Target for this search: a density of 2.878 g/cm³ for SiO2 (P3_121), within 0.020 g/cm³, set by choosing the pressure. The runs are done with Vashishta in LAMMPS 22 Jul 2025. At present, the calculations can be carried out at 0, 2, 4 and 8 GPa only.

At 0 GPa, the first result is 2.643 g/cm³.

At present the value is too low. Physics tells us that pressure raises the density, so 4 GPa comes next. Its result is 2.889 g/cm³. The search is complete after two runs, since the value meets the tolerance.